# Controlling the lattice parameter c of Zr4NbN5 (C2/m) through the share of N replaced by O

To determine the share of N replaced by O at which Zr4NbN5 (C2/m) attains a lattice parameter c of 7.9218 Å, within 0.0020 Å, a series of r2SCAN calculations was carried out in VASP. Only the settings 0, 6.67, 10 and 20 % can be examined, as the runs are restricted to these values.

Starting at 6.67 %, the calculation gives 7.8956 Å. The result lies below the target. To find out which way to go, a further run at 20 % was performed, which gives 7.9214 Å. This lies within the tolerance, and the search ended there.